The density of Hf5MoC4 (P-3m1) is calculated at several values of pressure with PBEsol in GPAW 26.7.0, until it reaches 12.33 g/cm³ to within 0.03 g/cm³. Runs can be carried out at 0, 2, 4, 6 and 8 GPa, and nowhere in between.

Starting at 0 GPa, the result is 11.91 g/cm³. At this stage the result is too low. It is known that pressure raises the density, so the search moved to 4 GPa, which gave 12.20 g/cm³. On a linear estimate from the two latest runs, the target lies near 5.8 GPa. The nearest setting is 6 GPa, giving 12.34 g/cm³. As this is within the tolerance around the target, the search ends.

For reference, the runs are summarised here in the sequence in which they were made.

| pressure (GPa) | density (g/cm³) |
|---|---|
| 0 | 11.91 |
| 4 | 12.20 |
| 6 | 12.34 |